At which share of P replaced by As does the formation energy of AlGa2In2P5 (Cm) reach -0.38 eV/atom, within 0.01 eV/atom? Calculations with SevenNet-l3i5 in SevenNet 0.13.0 answer this. The calculations are limited to 0, 40, 60, 80 and 100 %.

First result: -0.36 eV/atom, at 40 %. Since the value is too high and one run leaves the direction open, we test 80 % and get -0.34 eV/atom.

That moved away from the target. Going the other way, to 0 %, gives -0.38 eV/atom. The result is within tolerance, which ends the search after three runs.

Every run, listed in the order it was made:

| share replaced (%) | formation energy (eV/atom) |
|---|---|
| 40 | -0.36 |
| 80 | -0.34 |
| 0 | -0.38 |